This memo records a search for the biaxial strain in the (0001) plane at which IrPbAsP (P3m1) has an in-plane stress of 0.377 GPa, within 0.100 GPa, using PET-OMat-S in UPET 0.3.1. Calculations can be carried out for -2, -1, +1 and +2 % only, and at no other setting.

A first calculation at -2 % returns -0.917 GPa. The current value is too low. Since more stretching needs more tensile stress, the next run uses -1 %. It gives -0.481 GPa. Drawing a straight line through the last two points puts the target near +1.0 %. The run at +1 %, the closest available setting, gives 0.443 GPa. This is within tolerance of the target, and the search ends.

The runs are summarized below in the sequence in which they were carried out.

| strain (%) | in-plane stress (GPa) |
|---|---|
| -2 | -0.917 |
| -1 | -0.481 |
| 1 | 0.443 |